Which of 12 crystals that contain magnesium reaches a volume per atom of 12.577 Å³, within 0.700 Å³? To answer this, the volume per atom is calculated with r2SCAN in VASP, one candidate after another. For all candidates the mean atomic mass is known in advance, as the following table shows.

| candidate | structure | mean atomic mass (u) |
|---|---|---|
| MgCdSe2 | P-4m2 | 73.66 |
| MgCd2Se3 | Cmc2_1 | 81.01 |
| KMgNbWO6 | F-43m | 43.61 |
| Mg4Bi2O | I4/mmm | 75.88 |
| Na2MgSiO4 | Pc | 20.30 |
| MgHfN2 | I4_1/amd | 57.70 |
| Mg3Zn3Ga4N8 | C2 | 36.67 |
| Mg2GaAgSe2S2 | Pmn2_1 | 56.03 |
| Mg2GaCuTe4 | I-42m | 86.53 |
| Mg2ZnO3 | P-6m2 | 27.00 |
| MgGeP2 | I-42d | 39.72 |
| MgZrO3 | R3c | 32.71 |

The choice of candidates is guided by earlier results for crystals that contain magnesium, in which the volume per atom is mostly larger where the mean atomic mass is higher.

The first crystal calculated is Mg4Bi2O, which gives 20.162 Å³. With the value too high, the next choice is Mg2GaAgSe2S2, which has a lower mean atomic mass of 56.03 u and gives 23.773 Å³. With Mg2GaAgSe2S2, the result moves away from the target rather than towards it, indicating that the mean atomic mass is not the whole story. The search continues with the remaining candidates. With the value too high, the next choice is Na2MgSiO4, which has a lower mean atomic mass of 20.30 u and gives 12.530 Å³. It follows that this is the crystal being looked for, found after three runs.